Which pressure brings the lattice parameter a of SiC (zinc blende) to 4.25 Å, within 0.01 Å? Calculations with PBEsol in GPAW 26.7.0 can answer this. Runs are possible at 0, 5, 10 and 20 GPa and at no other settings.

At 0 GPa, the calculation gives 4.36 Å.

At this point the result is too high. It is known that pressure usually shortens the lattice parameters, so the search moves to 10 GPa. This gives 4.30 Å.

Linearly, the target would be reached at about 18.3 GPa. The nearest setting available is 20 GPa, and it yields 4.25 Å.

The result is within the tolerance, which ends the search after three runs.

All of the runs discussed so far are collected in the following table, in the sequence in which they were performed.

| pressure (GPa) | a (Å) |
|---|---|
| 0 | 4.36 |
| 10 | 4.30 |
| 20 | 4.25 |